## Locating a given formation energy among crystals of space group Cmmm

To identify which of 10 crystals of space group Cmmm had a formation energy of -0.452 eV/atom within 0.090 eV/atom, the candidates were calculated individually with MACE-MPA-0 in MACE 0.3.16.

Previously calculated values of the mean nearest-neighbour distance for the candidates were as follows.

```
candidate   mean nearest-neighbour distance (Å)
Al3Cu                                     2.715
Ga2CdBi2                                  2.953
TiSO                                      2.119
Ba3Zr2SnO9                                2.279
TiMo                                      2.681
ReW                                       2.694
Ti2SnPb3O9                                2.111
VCoS4                                     2.235
VWSi4                                     2.575
SiGe2SnO8                                 1.874
```

In earlier results for crystals of space group Cmmm, crystals whose mean nearest-neighbour distance was larger mostly also had a higher formation energy. Candidates were chosen with this in mind.

Starting with Ga2CdBi2, the calculation gave 0.119 eV/atom. To lower the result, a candidate with a smaller mean nearest-neighbour distance was selected, namely ReW (2.694 Å). It gave 0.130 eV/atom. The outcome for ReW did not follow the rule of thumb, showing that the mean nearest-neighbour distance was only a partial guide, and the search continued. Being too high, the result led to the choice of TiMo, a crystal with a smaller mean nearest-neighbour distance of 2.681 Å, which yielded -0.099 eV/atom. The value lay above the target, so the search moved to a smaller mean nearest-neighbour distance. For VWSi4, with 2.575 Å, the calculation gave -0.403 eV/atom. This result identified the crystal that had been sought, after four runs.